AlGaIn2As4 (P3m1): the pressure that gives a mean nearest-neighbour distance of 2.505 Å within 0.003 Å is sought. Each run uses PBEsol in VASP. Only 0, 1.5, 3 and 6 GPa are open for calculation.

The first calculation, at 6 GPa, returns 2.438 Å.

As pressure usually brings the atoms closer together, a value that is too low calls for a step toward 1.5 GPa. That run gives 2.484 Å.

The last two runs put the target at about −0.6 GPa on a straight line. The closest setting, 0 GPa, gives 2.504 Å.

Close enough to the target of 2.505 Å. Search finished.